## Pressure needed for a given minimum direct gap in InI (Cmcm)

For InI (Cmcm), the aim is to locate the pressure at which the minimum direct gap equals 1.52 eV within 0.02 eV. The runs below were done with PBE0 in PySCF. The geometries are taken from an earlier relaxation carried out with PBEsol. For this question the available runs cover 0, 1, 2, 3 and 4 GPa only.

The first run, at 0 GPa, gives 2.02 eV. Too high at the extreme setting, so the next run moves inward. At 1 GPa the result is 1.86 eV. Taking a straight line through the previous two runs, the target falls at about 3.1 GPa, and the closest setting that can be used, 3 GPa, produces 1.63 eV. By a linear estimate from the last two runs, the target should lie near 4.0 GPa. Using the closest available setting, 4 GPa, gives 1.53 eV. This meets the target of 1.52 eV within the tolerance, and the search is complete.